## Target transverse strain for HfSnO4 (Cmmm): search over strain along [100] under uniaxial stress

Calculations with optB88-vdW in CP2K 2026.2 are used to determine the strain along [100] under uniaxial stress at which the transverse strain of HfSnO4 (Cmmm) equals 0.36 %, within 0.03 %. Calculations are available only at the following settings: -2.4, -1.2, +1.2 and +2.4 %.

A first calculation at +1.2 % gives -0.16 %. It is known that a crystal that is stretched in one direction usually shrinks across it. As the value was too low, the search moved to -2.4 %, and the result was 0.38 %. This is within the tolerance, and the search was stopped after two runs.